Finding the biaxial strain in its plane that gives VReS4 (single layer) a wanted minimum direct gap

Question: at what biaxial strain in its plane is the minimum direct gap of VReS4 (single layer) equal to 1.28 eV, within 0.02 eV? Method: BLYP calculations with Quantum ESPRESSO. The crystal structures were relaxed beforehand with another method, r2SCAN. Keep in mind that runs can be done at -2, -1, 0, +1 and +2 % and nowhere in between.

We start at 0 % and get 1.32 eV. We are too high, and a single run says nothing about the direction. So we also run at -2 %, which gives 1.49 eV.

Since the result got worse, the next run goes the other way, to +1 %, which gives 1.23 eV. Here the search ends without a match. The results for 0 % and +1 % bracket 1.28 eV, but neither is close enough. The best available is 0 %, giving 1.32 eV. Straight-line interpolation puts the target at about +0.4 %.